The aim is to find the biaxial strain in the (001) plane at which Al4Co2RhRu (I4/mmm) has a strain normal to the plane of -0.958 %, to within 0.100 %. Calculations use r2SCAN in the unnamed code. We can run the calculation at -1.5, -0.75, +0.75 and +1.5 %, but not at any other setting.

At -1.5 %, the first result is 1.036 %. Setting -0.75 % is tried next and gives 0.502 %. The choice follows from the last result being too high, since a crystal that is stretched in a plane usually gets thinner across it. A straight line through the last two runs reaches the target at about +1.30 %. The nearest available setting is +1.5 %, which gives -0.914 %. With this, the target is met and the search is complete.